ZnTe (wurtzite): finding the thickness of a film with (11-20) faces that gives the wanted minimum direct gap

This page records a search for the thickness of a film with (11-20) faces that brings the minimum direct gap of ZnTe (wurtzite) to 2.2 eV (tolerance 0.1 eV), using PBE in GPAW. I have 4.4, 6.5, 8.7 and 10.9 Å to choose from when setting up runs, and nothing in between.

Starting at 10.9 Å, I get 1.8 eV.
Since the starting setting was already an extreme one and the result was too low, I could only move in one direction. The next run, with 6.5 Å, gives 2.2 eV.
That is within the tolerance, so the search ends here.